Among 11 crystals of space group C2/m, we seek one whose band gap equals 4.46 eV within 0.20 eV. The band gap is computed with RPBE in GPAW 26.7.0, for a single candidate per run. All structures come from a preceding relaxation carried out with PBE. The following table gives the known mean atomic mass of the candidates.

| candidate | mean atomic mass (u) |
|---|---|
| Sr2RuSnO6 | 49.10 |
| YAl3O6 | 26.58 |
| Pt6Si3Ge | 132.74 |
| ZnAl4CdO8 | 29.55 |
| Hf6TaSi7 | 103.46 |
| Zr2HfTiS8 | 55.44 |
| AlIn2Cu3O6 | 45.27 |
| ScAlN2 | 24.99 |
| Sc2Si2O7 | 23.46 |
| MnSb4 | 108.40 |
| InAgSn2 | 115.03 |

Among crystals of space group C2/m, a higher mean atomic mass mostly goes with a smaller band gap, as earlier results show. We use this to choose which candidate to calculate.

1. For ScAlN2, the first candidate, the band gap is 0.86 eV.
2. The value falls short of the target. A candidate with a lower mean atomic mass is Sc2Si2O7 (23.46 u), and its result is 4.38 eV.

This value matches the target of 4.46 eV, so the crystal is the one sought, and we stop here.